Search over thickness of a film with (11-20) faces for a chosen minimum direct gap of MgZnSe2 (P3m1)

The question here is which thickness of a film with (11-20) faces brings the minimum direct gap of MgZnSe2 (P3m1) to 2.380 eV, within 0.030 eV. I ran PBEsol in VASP to find it. The available runs cover 4.1, 6.1, 8.2 and 10.2 Å and nothing in between.

I start at 6.1 Å and get 2.490 eV. The result lies above the target. I do not yet know which way to go, so I try 4.1 Å, which gives 2.910 eV.

That moved away from the target. I switch to 8.2 Å, on the other side, and get 2.393 eV. That is within the tolerance, so I ended the search here after three runs.